We search 13 crystals that contain oxygen for a band gap of 5.518 eV, within 0.200 eV. One candidate is calculated at a time, with PBE+D4 in VASP. Structure relaxation was done with PBE prior to the calculations listed here. For all candidates, the mean atomic mass is known in advance:

<table>
<tr><th>candidate</th><th>structure</th><th>mean atomic mass (u)</th></tr>
<tr><td>Na6IBrO2</td><td>P4/mmm</td><td>37.67</td></tr>
<tr><td>Mg2Zn2CdO5</td><td>Cm</td><td>37.18</td></tr>
<tr><td>AlPO4</td><td>P2_1</td><td>20.33</td></tr>
<tr><td>NaInO</td><td>P4/mmm</td><td>51.27</td></tr>
<tr><td>BiSbTe2O2</td><td>Cmmm</td><td>102.99</td></tr>
<tr><td>Al2O3</td><td>C2/m</td><td>20.39</td></tr>
<tr><td>SiO2</td><td>P3_121</td><td>20.03</td></tr>
<tr><td>Zn4CdO5</td><td>Cm</td><td>45.39</td></tr>
<tr><td>Na2LiSbO4</td><td>P-6m2</td><td>29.83</td></tr>
<tr><td>AlInO3</td><td>R32</td><td>37.96</td></tr>
<tr><td>AlGaIn2O6</td><td>P-6m2</td><td>42.23</td></tr>
<tr><td>GaInO3</td><td>Cm</td><td>46.51</td></tr>
<tr><td>MgZn2Cd3O6</td><td>P3m1</td><td>49.02</td></tr>
</table>

Among crystals that contain oxygen, a higher mean atomic mass mostly goes with a smaller band gap. Earlier results show this, and the search uses it.

The search begins with BiSbTe2O2, which gives 0.000 eV.

Too low. We pick a candidate with a lower mean atomic mass, Zn4CdO5 (45.39 u). The result is 0.322 eV.

This falls short. The next candidate, SiO2, has a lower mean atomic mass of 20.03 u. Its result is 5.569 eV.

This is the crystal the search looked for.